The ionisation energy of 13 films with (110) faces is calculated one by one with HSE06@PBE in GPAW 26.7.0 until one comes within 0.10 eV of 7.37 eV. Before these calculations, the structures were relaxed with PBE. Earlier calculations give the following band gap for each of the candidates.

| candidate | crystal structure | film | band gap (eV) |
|---|---|---|---|
| SnSe2(110) | I-42d | 17.8 Å | 2.0 |
| InSb(110) | – | 9 Å, Sb at the surface | 1.2 |
| GaN(110) | zinc blende | 11.3 Å | 2.6 |
| BP(110) | zinc blende | 8.0 Å | 1.4 |
| BaSrO2(110) | P4/mmm | 5.4 Å | 3.0 |
| ZnSe2(110) | Pa-3 | 9.0 Å | 1.7 |
| AlP(110) | zinc blende | 17.5 Å | 1.9 |
| Ba2AgSb(110) | Heusler | 14.8 Å | 0.6 |
| NaCl(110) | – | 8 Å, Na at the surface | 5.6 |
| AgGaS2(110) | I-42d | 8.2 Å | 2.7 |
| In2Si2O7(110) | C2/m | 15.7 Å | 3.9 |
| Ga3SbP2(110) | – | 12 Å, Sb at the surface | 0.8 |
| LiZnN(110) | – | 10 Å, Li at the surface | 1.5 |

In earlier results for films with (110) faces, a higher ionisation energy is mostly found together with a larger band gap. This helps in picking the next candidate.

ZnSe2(110) is calculated first. Its ionisation energy is 5.80 eV. The result is too low. Turning to a larger band gap, the next candidate is BaSrO2(110) (3.0 eV), which gives 4.09 eV. Against the rule of thumb, BaSrO2(110) took the result further from the target. The band gap is therefore not all that matters, and the search proceeds. With the value too low, a candidate with a larger band gap follows. NaCl(110), whose band gap is 5.6 eV, gives 7.39 eV. With this, the search has found the crystal it was looking for after three runs.